Dependence of the mean nearest-neighbour distance of Rb2S (antifluorite) on pressure

At which pressure does the mean nearest-neighbour distance of Rb2S (antifluorite) equal 3.2016 Å, within 0.0080 Å? The question is answered by PBEsol calculations in VASP. No settings other than 0, 1, 2 and 3 GPa are accessible to calculation.

A first calculation at 0 GPa gives a value of 3.3249 Å.

At this stage the result was too high. It is known that pressure usually brings the atoms closer together. Accordingly, the search moved to 1 GPa, where the calculated value was 3.2692 Å.

The straight line through the two most recent points crosses the target at about 2.2 GPa. A run at 2 GPa, the nearest available setting, gives 3.2245 Å.

The last step went the right way but not far enough, so the next run is made further on, at 3 GPa. It gives 3.1865 Å.

For 3 GPa the result was 3.1865 Å, the closest obtained to the target of 3.2016 Å. It nevertheless lies outside the tolerance, as does the result for the other neighbouring setting, and no setting between 2 GPa and 3 GPa is available. Linear interpolation between them gives about 2.6 GPa.

All calculations described above are summarized below in chronological order.

| pressure (GPa) | mean nearest-neighbour distance (Å) |
|---|---|
| 0 | 3.3249 |
| 1 | 3.2692 |
| 2 | 3.2245 |
| 3 | 3.1865 |